The task is to find the biaxial strain in the (001) plane at which the volume per atom of ZrHfN2 (P4/nmm) reaches 11.72 Å³, within 0.04 Å³. This is answered by calculations with PBE in VASP 6.6.1. Calculations can be carried out only at the following settings: -2, -1, 0, +1 and +2 %.

At 0 %, the first calculation yields 11.90 Å³. With the value too high, the choice of the next setting follows from physics: stretching a crystal usually gives it more volume. The run at -2 % gives 11.52 Å³. The straight line through the two most recent results meets the target at roughly -0.9 %. At -1 %, the nearest setting available, the result is 11.71 Å³. This lies within the tolerance of the target value, and no further runs are needed.